On the share of S replaced by Se required for a prescribed volume per atom of BiSI (Pnma)

The question addressed here is at which share of S replaced by Se the volume per atom of BiSI (Pnma) reaches 35.001 Å³, within 0.100 Å³. It is answered by r2SCAN calculations in VASP. Within the present scheme, calculations are possible exclusively at 0, 25, 50, 75 and 100 %.

The search begins at 75 %, where the value is 34.554 Å³. As the result is too low and its dependence on the setting is not yet known, a second run follows at 50 %, which yields 34.059 Å³. The straight line through the two most recent results meets the target at roughly 98 %. At 100 %, the nearest setting that can be used, the calculation gives 35.068 Å³. Since this is within the tolerance, the search terminates here, having required three runs.